Adjusting the biaxial strain in the (001) plane to set the mean nearest-neighbour distance of Li2O (antifluorite)

We seek the biaxial strain in the (001) plane at which Li2O (antifluorite) has a mean nearest-neighbour distance of 1.9971 Å, to within 0.0020 Å, and determine it with PBEsol calculations in Quantum ESPRESSO. Calculations are available only at the following settings: 0, +1.2, +2.4 and +3.6 %.

We begin at +2.4 % and obtain 2.0110 Å. The value so far is too high. Since stretching a crystal usually moves its atoms apart, the next setting lies on the side that corrects this, and it is +1.2 %. It gives 1.9963 Å. The target of 1.9971 Å is thus met within the tolerance, and the search ends. Exactly 1.9971 Å would lie, by interpolation between the runs, at about +1.27 %.